Finding a target band gap among crystals that contain caesium

We search 13 crystals that contain caesium for a band gap of 10.9 eV within 0.4 eV, running G0W0@PBE in VASP for one candidate after another. The crystal structures were relaxed beforehand with PBEsol.

Known values of the mean atomic mass for the candidates:

| candidate | structure | mean atomic mass (u) |
|---|---|---|
| Cs2ZrF6 | P-3m1 | 52.3 |
| Cs2SnPbI6 | P4/mmm | 135.3 |
| CsRbI2 | P-3m1 | 118.0 |
| CsSrCl3 | Cm | 65.4 |
| Cs2SnBr4Cl2 | I4/mmm | 86.1 |
| Cs2PdC2 | P-3m1 | 79.3 |
| CsGeI2Cl | P4/mmm | 99.0 |
| Cs2TeCl6 | Fm-3m | 67.3 |
| Cs2GeCl6 | Fm-3m | 61.2 |
| CsLiS | P6_3/mmc | 57.3 |
| CsF | rock salt | 76.0 |
| CsCaF3 | cubic perovskite | 46.0 |
| Cs2PtH6 | Fm-3m | 51.9 |

Among crystals that contain caesium, a higher mean atomic mass has mostly gone with a smaller band gap in earlier results. The search uses this to pick candidates.

We start with Cs2SnBr4Cl2. Its band gap comes out as 3.6 eV.

The value falls short. CsCaF3, with a lower mean atomic mass of 46.0 u, is tried next and gives 10.5 eV.

This crystal matches the target of 10.9 eV, and the search ends after two runs.